Log: volume per atom of LaAlO3 (cubic perovskite) as a function of biaxial strain in the (111) plane

Target for LaAlO3 (cubic perovskite): a volume per atom of 11.22 Å³, within 0.03 Å³. I change the biaxial strain in the (111) plane and calculate each setting with r2SCAN in the unnamed code. The settings open to me are -2, -1, 0, +1 and +2 %, and nothing else.

The first run, at 0 %, gives 10.86 Å³. Result is too low. From physics, stretching a crystal usually gives it more volume. Next I ran +2 %, and it gave 11.20 Å³. Close enough to 11.22 Å³. Search done.